## Searching crystals that contain gallium for a target effective hole mass

Among 9 crystals that contain gallium, which one has an effective hole mass of 1.2 mₑ, to within 0.1 mₑ? Each candidate is calculated in turn with PBE, using SIESTA 5.4.2.

The table below lists the minimum direct gap of every candidate, taken from earlier calculations.

```
candidate    structure  minimum direct gap (eV)
LiGaSeS     I2_12_12_1                    2.400
Al3GaSb3As          Cm                    0.334
YGa2InN4            Cm                    0.787
Sc2AlGaO6        P-6m2                    3.078
YGaBN3            P3m1                    1.315
Ba2TaGaO6       P4/mmm                    1.738
AlGa4InN6           Cm                    1.268
Ga3InP4             Pm                    0.875
AlGa5In2N8          Cm                    1.028
```

Previous work on crystals that contain gallium shows that a larger minimum direct gap mostly comes with a larger effective hole mass, which gives us a sensible order in which to try the candidates. The search begins with Al3GaSb3As, for which the result is 0.1 mₑ. The result is below the target, so we move to a crystal with a larger minimum direct gap. We choose LiGaSeS (2.400 eV), which gives 0.5 mₑ. Too low. A larger minimum direct gap should help, so Sc2AlGaO6 is next, with a minimum direct gap of 3.078 eV. It gives 1.2 mₑ. This crystal meets the requirement, so no further candidates need to be checked.